We search 9 crystals of space group C2/m that contain selenium for a density of 6.2 g/cm³, within 0.1 g/cm³, calculating one candidate at a time with PBE in GPAW 26.7.0.

The mean atomic mass is already known for every candidate and is listed below:

| candidate | mean atomic mass (u) |
|---|---|
| Mg5Te3Se2 | 66.23 |
| Pb8Se5S3 | 134.29 |
| Ni3Se4 | 70.28 |
| Pd3Bi2Se2 | 127.88 |
| MgCdSe2O8 | 35.22 |
| Rb2CaHfSe4 | 88.17 |
| Sn5Te4Se | 118.29 |
| Ge8Se5S3 | 67.00 |
| Sn8Se5S3 | 90.04 |

Among crystals of space group C2/m that contain selenium, a higher mean atomic mass has mostly gone together with a higher density in earlier results. This trend, which we apply only within crystals of space group C2/m that contain selenium, guides our choice.

We start with Sn8Se5S3 and obtain a density of 5.6 g/cm³.

That is too low, so the next candidate should have a higher mean atomic mass: Sn5Te4Se, with 118.29 u, which gives 6.2 g/cm³.

This is the crystal we were looking for, so the search ends here after two runs.